The question is at which biaxial strain in the (001) plane the in-plane stress of RuSi (CsCl type) reaches 9.42 GPa, within 1.00 GPa. We answer it with AM05+SOC calculations in VASP. The settings we can actually compute are -1.6, -0.8, +0.8 and +1.6 %, and no others.

The first run, at +0.8 %, gives 4.78 GPa. So far the result is too low. The physics helps here: more stretching needs more tensile stress. Following that, we run +1.6 % and obtain 9.31 GPa. This is close enough to 9.42 GPa, within the tolerance. The search ends after two runs.